Calculations with PBEsol in the unnamed code are used to find out which pressure brings the lattice parameter a of TaAl2 (P6_222) to 4.8398 Å, to within 0.0090 Å. Calculations can only be carried out at the following settings: 0, 4, 8, 12 and 16 GPa.

The value at 0 GPa, the first setting tried, is 4.9734 Å. Because pressure usually shortens the lattice parameters, and the value at this point is too high, it makes sense to move to 4 GPa. This run gave 4.9213 Å. The last two results suggest, using a straight line, that the target lies at about 10.3 GPa. The run at 12 GPa, the nearest available setting, gives 4.8338 Å. This result is close enough to the target of 4.8398 Å, and the search stops after three runs.

All of these runs are collected in the following table, in the order they were carried out.

<table>
<tr><th>pressure (GPa)</th><th>a (Å)</th></tr>
<tr><td>0</td><td>4.9734</td></tr>
<tr><td>4</td><td>4.9213</td></tr>
<tr><td>12</td><td>4.8338</td></tr>
</table>